# Thickness of a film with (101) faces required for a given density of states near the Fermi level of Tl2Au (I4/mcm)

This entry determines the thickness of a film with (101) faces at which the density of states near the Fermi level of Tl2Au (I4/mcm) reaches 0.470 states/eV per atom, within 0.003 states/eV per atom, using PBEsol calculations in VASP. Calculations are available only at the following settings: 4.4, 6.7, 8.9 and 11.1 Å.

The first run, at 4.4 Å, gives 0.475 states/eV per atom. Too high a value at the very first setting, which lies at one end of the range, leaves settings on one side only. Of these, 8.9 Å is tried next and gives 0.406 states/eV per atom.

With the target bracketed by 4.4 Å and 8.9 Å, a run at 6.7 Å follows and yields 0.468 states/eV per atom. That result meets the target of 0.470 states/eV per atom within the tolerance, so no further runs are needed.